Search for a target maximum zone-centre phonon frequency without LO shift among crystals that contain tungsten

Question: which of the 15 crystals that contain tungsten has a maximum zone-centre phonon frequency without LO shift of 754.61 cm⁻¹, within 20.00 cm⁻¹? I calculate the maximum zone-centre phonon frequency without LO shift with PET-OMat-S in UPET 0.3.1, one candidate at a time.

Table of mean nearest-neighbour distance for the candidates, taken from earlier calculations:

| candidate | mean nearest-neighbour distance (Å) |
|---|---|
| Nb3W (P2/m) | 2.820 |
| Hf3W5N8 (Pmm2) | 2.179 |
| Ti2TaWSi4 (Pmm2) | 2.621 |
| TcWO6 (P4/mmm) | 1.889 |
| NbCo6W (P-6m2) | 2.500 |
| NiIrW2 (Pmmm) | 2.662 |
| TaW2 (P-3m1) | 2.781 |
| Ta2WN3 (P-6m2) | 2.212 |
| CoRuWMo (Pmmm) | 2.692 |
| CdW6SiSe6 (P-6) | 2.695 |
| Ir3Ru3W2 (P-6m2) | 2.710 |
| TiWN2 (P-6m2) | 2.161 |
| V3WSi2C2 (P3m1) | 2.177 |
| Ta3WN4 (P2/m) | 2.227 |
| AlNiRuW (F-43m) | 2.605 |

Earlier results for crystals that contain tungsten show that those with a larger mean nearest-neighbour distance mostly have a lower maximum zone-centre phonon frequency without LO shift. I use this to choose the next candidate.

For Ta3WN4, the first candidate, the maximum zone-centre phonon frequency without LO shift is 574.13 cm⁻¹. Too low, so next a crystal with a smaller mean nearest-neighbour distance: TcWO6, at 1.889 Å. It gives 934.53 cm⁻¹. Taking the last two results as a straight line, the target lies at a mean nearest-neighbour distance near 2.058 Å, so I calculate TiWN2 (2.161 Å) next: 619.77 cm⁻¹. No match found. I made three runs in total. The data so far and the search rule suggest the crystal should have a mean nearest-neighbour distance from 1.889 Å to 2.161 Å, but every candidate left untried falls outside that range. The closest was TiWN2 (619.77 cm⁻¹).